This section looks for a transverse speed of sound of 1.6 km/s, to within 0.1 km/s, among 10 crystals that contain magnesium. The transverse speed of sound of each candidate is computed separately with MACE-MPA-0 in MACE.

Values of the mean nearest-neighbour distance for all candidates were available from earlier calculations and are collected below.

\begin{tabular}{lrr}
\hline
candidate & structure & mean nearest-neighbour distance (Å) \\
\hline
MgZn2Cd2O5 & C2/m & 2.15 \\
BaMgSO & Cmcm & 2.34 \\
Mg3Hg5O8 & Pm & 2.10 \\
MgZn4CdO6 & P2/m & 2.16 \\
Mg3Sn3Se2S4 & P2/m & 2.69 \\
MgZn4O5 & Imm2 & 2.00 \\
MgAlGaSe4 & R3m & 2.50 \\
Mg2Al3GaO8 & C2/m & 1.87 \\
MgSnTe2 & P4/mmm & 3.10 \\
Ca2MgTe3 & Cc & 2.91 \\
\hline
\end{tabular}

The choice is guided by earlier results for crystals that contain magnesium, in which a larger mean nearest-neighbour distance mostly coincides with a lower transverse speed of sound. For the first candidate, MgZn2Cd2O5, the transverse speed of sound comes out as 2.9 km/s. The result exceeds the target. The next candidate therefore has a larger mean nearest-neighbour distance: Mg3Sn3Se2S4 (2.69 Å), which gives 2.2 km/s. Above the target, the search moves to a larger mean nearest-neighbour distance and takes Ca2MgTe3 (2.91 Å). This gives 1.6 km/s. The crystal matches the target value 1.6 km/s within the tolerance, which ends the search.